### Finding the thickness of a film with (110) faces that gives ZnO (zinc blende) a chosen mean nearest-neighbour distance

For ZnO (zinc blende), a mean nearest-neighbour distance of 1.911 Å is targeted, with a tolerance of 0.002 Å. The thickness of a film with (110) faces is varied, and each setting is calculated with SevenNet-0+D3(BJ) in SevenNet. The search is restricted to 4.8, 6.5, 8.1 and 9.7 Å, since runs are possible at these settings alone.

A first calculation is made at 9.7 Å. It yields 1.945 Å. The first run was made at an extreme setting. Its result was too high. This left only the settings on one side as candidates. The next choice was 6.5 Å, which gave 1.924 Å.

The direction was correct, but the step was too short. At 4.8 Å, the result is 1.912 Å. This result lies within the tolerance, so the search ends here.